## BaZrO3 (cubic perovskite): adjusting uniaxial strain along z to reach a target pressure

We look for the uniaxial strain along z that brings the pressure of BaZrO3 (cubic perovskite) to -1.65 GPa, within 0.20 GPa, calculating each setting with PBE in the unnamed code. The settings available for the runs are +0.6, +1.2, +1.8, +2.4 and +3 %, and no others.

We start at +2.4 % and get -3.23 GPa. Our value is too low, and stretching a crystal lowers the pressure in it. The search therefore moves to +1.2 %, where we get -1.70 GPa. That is within the tolerance, and the search ends after two runs.